The question is at which biaxial strain in the (0001) plane the strain normal to the plane of Al5Cu5Ru2 (R3) reaches -1.46 %, within 0.10 %. Calculations with PBE in VASP are used to answer it. The accessible settings are limited to -2, -1, +1 and +2 %, and the answer is therefore confined to these values.

The first run, at +1 %, gave -0.73 %.

Since the value so far is too high and a crystal that is stretched in a plane usually gets thinner across it, the search continued with +2 %. This run gave -1.45 %. The target is thus met within the tolerance, and the search concludes.